The aim is to find the isotropic strain at which RuO2 (rutile) has a volume per atom of 10.06 Å³, to within 0.07 Å³. The runs use PBE in the unnamed code. We can only run the calculations at -1.91, -1.17, -1.08, 0, +1.26 and +2.33 %.

At 0 %, the first result is 10.64 Å³.
The current value is too high. From physics, a stretched lattice has more volume per atom. That points us to -1.91 %, and the run gives 10.04 Å³.
That is within the tolerance, and the search ends after two runs.
Interpolation between the runs puts the exact value of 10.06 Å³ at roughly -1.8463 %.